Question: what strain along a shortest lattice vector under uniaxial stress gives InSe (single layer) an electron affinity of 4.273 eV, within 0.006 eV? Runs at several settings with r2SCAN in VASP 6.6.1 answer it. Possible runs are restricted to the settings -0.8, 0, +0.8 and +1.6 %.

At +1.6 % the result is 4.350 eV. First run: extreme setting, value too high. Only the settings on one side remain, so +0.8 % comes next. Result: 4.311 eV. A linear estimate through the two latest runs points to about +0.02 %. Taking the nearest setting, 0 %, we obtain 4.272 eV. With this, the target 4.273 eV is met within the tolerance. The search is complete.